Finding the biaxial strain in the (001) plane that gives Ba2ZnSb2 (Ibam) a chosen volume per atom

For Ba2ZnSb2 (Ibam), the volume per atom depends on the biaxial strain in the (001) plane. The search seeks a volume per atom of 35.73 Å³, within 0.06 Å³. The calculations use SIESTA with PBE. Runs can be made at -1, -0.5, 0, +0.5 and +1 % only.

The first run, at 0 %, gives 36.02 Å³. So far the value was too high. The search moved to −1 % because stretching a crystal usually gives it more volume. This run gave 35.47 Å³.

The last two runs define a straight line. It meets the target at about −0.53 %. The next run is at −0.5 %, the nearest setting. The result is 35.74 Å³. This is within the tolerance, and the search ended.